Calculations with PBE+D3(BJ) in the unnamed plane-wave code were used to determine the strain along [010] under uniaxial stress at which the uniaxial stress of TiSnTe4 (P2/m) reaches 1.2 GPa, within 0.1 GPa. No settings other than -2, -1, +1 and +2 % were considered in the calculations.

The value obtained in the first run, at -1 %, is -0.6 GPa.

The next run used +2 %, which gave 1.2 GPa. This setting was chosen on the side indicated by physics, since more stretching needs more tensile stress and the preceding value was too low.

The target 1.2 GPa is thereby reached within the tolerance, and no further runs were made.